We look for the strain along [100] under uniaxial stress that brings the mean nearest-neighbour distance of LaLuTe6 (Amm2) to 3.1103 Å, within 0.0007 Å, using PBE+D3(BJ) calculations in VASP. The accessible settings are limited to -2.4, -1.2, 0, +1.2 and +2.4 %.

The first run, at 0 %, gives 3.1043 Å.

So far the value is too low, and stretching a crystal usually moves its atoms apart. Hence the next run uses +2.4 %. Result: 3.1100 Å.

This lies within the tolerance of the target, so no further run is needed. Total: two runs.